Dependence of the minimum direct gap of Al6GaN7 (R3m) on biaxial strain in the (0001) plane

Calculations with PBE in CP2K 2026.2 were used to find the biaxial strain in the (0001) plane at which Al6GaN7 (R3m) has a minimum direct gap of 3.25 eV, within 0.01 eV. Structural relaxation was carried out earlier with a separate method, PBEsol. The calculations are limited to -1, -0.5, 0, +0.5 and +1 %.

A first calculation at -1 % yielded 3.30 eV. The search began at an extreme setting. That run gave a value above the target. All remaining candidates therefore lie on one side. The next run, at 0 %, gives 3.25 eV. This meets the tolerance. In total, the search required two runs.